Which of 8 crystals that contain indium has an effective electron mass of 0.228 mₑ, within 0.007 mₑ? We calculate the effective electron mass with AK13 in VASP 6.6.1, one candidate at a time. We use crystal structures that r2SCAN relaxed beforehand. We know the minimum direct gap of each candidate from earlier calculations, and the table shows these values.

```
candidate          minimum direct gap (eV)
In2AsP (I-42d)                        1.12
In4Cu4Se7S (Imm2)                     0.52
AlGa3InN5 (R3m)                       1.47
AlGa3InAs5 (R3m)                      0.96
AlGa3InP5 (R3m)                       2.04
AlGaIn2Sb4 (R3m)                      0.35
AlGa3InSb5 (R3m)                      0.38
AlIn2Sb2P (P3m1)                      0.30
```

Earlier results for crystals that contain indium guide the search. In these crystals, the effective electron mass is mostly larger when the minimum direct gap is larger. The first candidate, In2AsP, gives 0.088 mₑ. Since the value is too low, we choose AlGa3InP5, with a larger minimum direct gap of 2.04 eV. The calculation gives 0.227 mₑ. So the search ends here, with the crystal it looks for.